The biaxial strain in the (0001) plane at which SiC (wurtzite) attains a prescribed mean nearest-neighbour distance

For SiC (wurtzite), the biaxial strain in the (0001) plane is to be found at which the mean nearest-neighbour distance equals 1.8780 Å within 0.0010 Å. To this end, a series of calculations is performed in SIESTA with PBE+D3(BJ). Runs were possible at -0.8, 0, +0.8 and +1.6 % only, and the discussion below is confined to these settings.

A first run is made at +0.8 %, yielding 1.9008 Å. At −0.8 %, the calculation gives 1.8782 Å. This setting was selected because the preceding value was too high and because stretching a crystal usually moves its atoms apart. With this result, the target of 1.8780 Å is met within the tolerance, and the search concludes after two runs.